Target: a band gap of 1.350 eV, within 0.050 eV, for CdS (zinc blende). Setting varied: share of Cd replaced by Zn. Method: PBEsol in VASP. No setting other than 0, 25, 50, 75 and 100 % can be run.

The first run, at 75 %, gives 1.721 eV.

Above the target, and with one run the way to go is unclear. The run at 100 % gives 2.089 eV.

A straight line through the two latest results meets the target near 50 %, so the next run uses 50 % and gives 1.375 eV.

That result meets the target of 1.350 eV within the tolerance. The search stops after three runs.